Tuning the transverse strain of Hf2TiVO8 (Pmm2) through the strain along [010] under uniaxial stress

Which strain along [010] under uniaxial stress gives Hf2TiVO8 (Pmm2) a transverse strain of -0.51 %? We accept any result within 0.06 %. To find out, we run PBEsol calculations in VASP. Keep in mind that only a few settings are available. They are -1.6, -0.8, +0.8 and +1.6 %.

We begin at +0.8 %. The first run gives -0.27 %. The current value is too high. Here the physics helps, since a crystal that is stretched in one direction usually shrinks across it. The next setting is therefore +1.6 %. It gives -0.51 %. This value lies within the tolerance. The search ends after two runs.